The question was which of 15 films with (10-10) faces has a surface energy of 1.503 J/m², within 0.100 J/m². I calculated the surface energy one candidate at a time with PBE in Quantum ESPRESSO. The table below collects the mean nearest-neighbour distance of the candidates from earlier calculations.

| candidate | crystal structure | film | mean nearest-neighbour distance (Å) |
|---|---|---|---|
| HfGaRh(10-10) | P-62m | 18.8 Å | 2.6525 |
| CaAgP(10-10) | P-62m | 6.1 Å | 2.6864 |
| CsTlI2(10-10) | P-3m1 | 13.5 Å | 3.5510 |
| Al2Cu(10-10) | CdI2 type | 5.0 Å | 2.4516 |
| TaN(10-10) | P-62m | 15.1 Å | 2.0470 |
| Cd6Te5Se(10-10) | P31m | 20.8 Å | 2.7816 |
| BP(10-10) | wurtzite | 13.9 Å | 1.9292 |
| In3Ag2(10-10) | P-3m1 | 8.3 Å | 2.8624 |
| YAlPd(10-10) | P-62m | 6.2 Å | 2.7115 |
| Al3Cu2(10-10) | P-3m1 | 7.2 Å | 2.4865 |
| ZrRe2(10-10) | P6_3/mmc | 4.6 Å | 2.6522 |
| Pd2Si(10-10) | P-62m | 11.3 Å | 2.4353 |
| Ti2CN(10-10) | R-3m | 4.4 Å | 1.9673 |
| AlN(10-10) | P6_3/mmc | 5.7 Å | 1.8777 |
| K3I2Br(10-10) | P-3m1 | 8.6 Å | 3.2956 |

For films with (10-10) faces, previous results suggest that the mean nearest-neighbour distance and the surface energy mostly move in opposite directions. Candidates with a larger mean nearest-neighbour distance should therefore have a lower surface energy, and I chose on that basis.

The first candidate was Cd6Te5Se(10-10), and its surface energy came out as 0.174 J/m². That is too low, so the next candidate needed a smaller mean nearest-neighbour distance: Pd2Si(10-10), with 2.4353 Å. It gave 1.403 J/m². That puts it within the tolerance, so I stopped the search with this crystal.